## Screening crystals that contain zinc for a wanted minimum direct gap

We look among 11 crystals that contain zinc for a minimum direct gap of 0.7 eV within 0.1 eV, calculating one candidate after another with r2SCAN in VASP. The geometries come from an earlier relaxation with PBEsol. Each candidate's mean atomic mass is known beforehand and given below.

<table>
<tr><th>candidate</th><th>structure</th><th>mean atomic mass (u)</th></tr>
<tr><td>Zn2SiSnO6</td><td>R3</td><td>37.4</td></tr>
<tr><td>Na2ZnPbO4</td><td>C222_1</td><td>47.8</td></tr>
<tr><td>Zn3Hg2Te5</td><td>I-4m2</td><td>123.5</td></tr>
<tr><td>MgSc4ZnSe8</td><td>F-43m</td><td>64.4</td></tr>
<tr><td>HgZnTe2</td><td>P3m1</td><td>130.3</td></tr>
<tr><td>Zn2GaInO5</td><td>P6_3/mmc</td><td>43.9</td></tr>
<tr><td>Mg3ZnO4</td><td>Cmmm</td><td>25.3</td></tr>
<tr><td>CaZnO2</td><td>C2/m</td><td>34.4</td></tr>
<tr><td>ZnSiO3</td><td>R-3</td><td>28.3</td></tr>
<tr><td>ZnCr2O4</td><td>I4_1/amd</td><td>33.3</td></tr>
<tr><td>ZnIn2Te2Se2</td><td>C2</td><td>101.2</td></tr>
</table>

For crystals that contain zinc, earlier results link a higher mean atomic mass mostly to a smaller minimum direct gap. The next candidate is picked accordingly.

The first candidate is Zn2SiSnO6, with a minimum direct gap of 3.2 eV.

Too high, hence ZnIn2Te2Se2, with mean atomic mass 101.2 u, which is higher. It gives 1.1 eV.

By a straight line through the last two results, the target lies at a mean atomic mass of about 113.4 u, so Zn3Hg2Te5 (123.5 u) is next: 0.7 eV.

So this crystal is the one sought.